## A search among crystals of three elements for a chosen Young's modulus

The question was which of 10 crystals of three elements has a Young's modulus of 342.3 GPa, within 10.0 GPa. The Young's modulus had to be calculated with PBEsol in Quantum ESPRESSO for one candidate at a time. Earlier calculations provide the volume per atom for all of the candidates, which I list here.

```
candidate     structure  volume per atom (Å³)
Cd4TeSe3          P-43m                  29.7
LiMgN      half-Heusler                  10.2
GaCuO2             R-3m                  10.9
TaW2C3            P-6m2                  10.6
SiGe3O8            Immm                   9.0
MgHgTe2           P-4m2                  34.0
Y3MgTl2           P-3m1                  25.9
HfSiO4             Cmmm                  10.2
Mg4H7F             Amm2                  10.2
AlCuTe2           I-42d                  27.0
```

For crystals of three elements, earlier results indicate that the Young's modulus is mostly lower where the volume per atom is larger. The choice of candidates followed this.

I began with AlCuTe2, whose Young's modulus came out as 66.5 GPa. This value is too low. A smaller volume per atom was called for, so I chose GaCuO2, at 10.9 Å³, which gave 166.4 GPa. As the value was too low, I moved to SiGe3O8, whose volume per atom of 9.0 Å³ is smaller. It gave 363.2 GPa. As the value was too high, I moved to HfSiO4, whose volume per atom of 10.2 Å³ is larger. It gave 345.6 GPa. This is the crystal I was looking for, so the search ends here.